This search looks for the biaxial strain in the (001) plane at which CuCrO2 (C2/m) reaches a density of 5.915 g/cm³, within 0.008 g/cm³. I ran the calculations with PBEsol in VASP. My runs are restricted to a fixed set of settings, namely -1, -0.5, 0, +0.5 and +1 %.

Starting point: 0 %, result 5.835 g/cm³.

So far the result is too low. It is known that stretching a crystal usually lowers its density. On that basis I continued with -1 %, which gave 5.918 g/cm³. The result lies within the tolerance of the target, so no further runs are needed.